## Biaxial strain in the (100) plane required for a target mean nearest-neighbour distance in Zr2TaNbSi4 (P2/m)

We want to find the biaxial strain in the (100) plane that brings the mean nearest-neighbour distance of Zr2TaNbSi4 (P2/m) to 2.617 Å, within 0.001 Å. The mean nearest-neighbour distance is calculated with r2SCAN, using VASP 6.6.1. Only the settings -2, -1, 0, +1 and +2 % can be used for the calculations.

Starting at -2 %, the calculation gives 2.593 Å. The value so far is too low. Since stretching a crystal usually moves its atoms apart, the next run moves to -1 %, which gives 2.600 Å. The straight line through the last two points crosses the target at about +1.4 %. Running at +1 %, the closest available setting, gives 2.612 Å. A straight line through the last two runs reaches the target at about +1.8 %. The nearest available setting is +2 %, which gives 2.617 Å. The value falls within the tolerance of the target, which completes the search in four runs.

A complete record of the runs, kept in the order in which they were made, is given below.

| strain (%) | mean nearest-neighbour distance (Å) |
|---|---|
| -2 | 2.593 |
| -1 | 2.600 |
| 1 | 2.612 |
| 2 | 2.617 |